Determination of the strain along [110] under uniaxial stress that gives AlInP2 (P-4m2) a specified transverse strain

The objective is a transverse strain of −0.27 % for AlInP2 (P-4m2), to within 0.06 %, by adjusting the strain along [110] under uniaxial stress. Each run is a PBEsol calculation in VASP 6.6.1. Only the following settings can be evaluated: -1.6, -0.8, +0.8 and +1.6 %.

An initial run is made at +1.6 % and gives −0.55 %. At this stage the result is too low. It is known that a crystal that is stretched in one direction usually shrinks across it. The search therefore moves to −0.8 %, where the value is 0.29 %. A linear estimate from the last two runs places the target near +0.80 %. The run is therefore made at +0.8 %, the closest available setting, and gives −0.28 %. This satisfies the tolerance, and the search is concluded.

The following table records all runs described above, in chronological order.

| strain (%) | transverse strain (%) |
|---|---|
| 1.6 | −0.55 |
| −0.8 | 0.29 |
| 0.8 | −0.28 |